The aim is to find the biaxial strain in the (0001) plane at which the maximum zone-centre phonon frequency without LO shift of MgSiO3 (R3c) equals 825 cm⁻¹, within a tolerance of 4 cm⁻¹. The calculations use PBE in VASP. The set of settings at which calculations were possible is limited to -2.4, -1.2, 0, +1.2 and +2.4 %.

The search begins at 0 %, where the value obtained is 809 cm⁻¹.
This falls below the target. A second calculation, at −1.2 %, is needed to determine the direction of change, and it gives 827 cm⁻¹.
Since this agrees with the target of 825 cm⁻¹ to within the tolerance, the search concludes after two runs.
An interpolation between the runs places the exact value of 825 cm⁻¹ at approximately −1.07 %.